The aim is to find the pressure at which W3MoTe8 (Pm) attains a lattice parameter b of 3.4662 Å (tolerance 0.0040 Å). Calculations with PBE+D3(BJ) in VASP 6.6.1 are used to answer this. Calculations are available only at the following settings: 0, 2, 4 and 8 GPa.

A first calculation is made at 0 GPa, with the result 3.4873 Å. At this stage the result is too high. It is known that pressure usually shortens the lattice parameters. The search therefore moves to 4 GPa, where the value is 3.4458 Å. On a linear estimate from the last two runs, about 2.0 GPa is required. The run at 2 GPa, closest to this, gives 3.4665 Å. The search is complete after three runs: 2 GPa gives 3.4665 Å, meeting the target.